This part of the work searches over strain along [110] under uniaxial stress for MgSc (CsCl type) until its transverse strain matches -0.3 % to within 0.1 %, using r2SCAN calculations in the unnamed code. Runs are only possible at -2, -1, +1 and +2 %.

First up is the run at -1 %, which gives 0.3 %.

So far the result is too high. Since a crystal that is stretched in one direction usually shrinks across it, we moved to +1 % next, and that gave -0.2 %. We are now within the tolerance of the target, so no further runs are needed. In total the search took two runs.